**Finding the pressure that gives TlInTe2 (I4/mcm) the wanted shortest interatomic distance**

For TlInTe2 (I4/mcm), the shortest interatomic distance should come to 2.835 Å, within 0.002 Å, and the task is to find the pressure that does this. Calculations are made with PBEsol in the unnamed plane-wave code. Runs are possible only at the following settings: -1, 0, 0.3, 0.7, 3, 5 and 7.5 GPa.

Starting at 0 GPa, the calculation gives 2.827 Å. So far the result is too low. It is known that pressure usually brings the atoms closer together. That points to −1 GPa as the next setting, and it gives 2.835 Å. This lies within the tolerance of the target, so the search ends here.